Among 14 crystals of space group P3m1, one with an elastic constant C11 of 129.9 GPa, within 4.0 GPa, is sought. The elastic constant C11 is obtained with rVV10 in the unnamed plane-wave code, one candidate per run. Earlier calculations provide the volume per atom of all candidates. They are collected in the table below.

```
candidate	volume per atom (Å³)
TiSnSe2S2	23.3
BaAlSiH	21.4
Hf2TeSe2S	26.3
PbCl2	30.6
TiSnSeS3	22.7
PTeI	30.6
Ga3InTe4	32.9
CaAlSiH	17.6
ScGe2SbTe5	30.5
HfSnSeS3	24.1
TaMoTe2S2	23.0
Ge3I5Br	35.5
ZrSnSeS3	24.3
PtSeO	15.8
```

The candidates are crystals of space group P3m1. For such crystals of space group P3m1, earlier results link a larger volume per atom with a lower elastic constant C11 in most cases. The choice relies on this link.

The first calculation, for Hf2TeSe2S, yields an elastic constant C11 of 101.3 GPa. The value falls short of the target, so the search moves to a smaller volume per atom. TiSnSeS3, at 22.7 Å³, gives 117.5 GPa. Fitting a straight line to the last two points gives a target volume per atom near 19.9 Å³. BaAlSiH, with 21.4 Å³, is the nearest candidate left and gives 123.3 GPa. Joining the two most recent results by a straight line indicates a volume per atom of about 19.9 Å³. Among those left, CaAlSiH (17.6 Å³) lies nearest and gives 145.4 GPa. Result of the search: no match. To meet the target of 129.9 GPa, the wanted crystal should have a volume per atom between 17.6 Å³ and 21.4 Å³, judging from the computed values and the rule used to choose candidates. No untried candidate lies in this range. The best result was 123.3 GPa, for BaAlSiH.